Which share of In replaced by Al gives In4As3P (Pmm2) the desired formation energy

We seek the share of In replaced by Al that brings the formation energy of In4As3P (Pmm2) to −0.33 eV/atom. The tolerance is 0.01 eV/atom. Calculations use PBEsol in SIESTA. Calculations are available only at 0, 25, 50, 75 and 100 %.

A first run at 75 % yields −0.41 eV/atom. This is too low. One run does not show which way to go. A second run at 50 % gives −0.33 eV/atom. It matches the target of −0.33 eV/atom within the tolerance. No further runs are needed.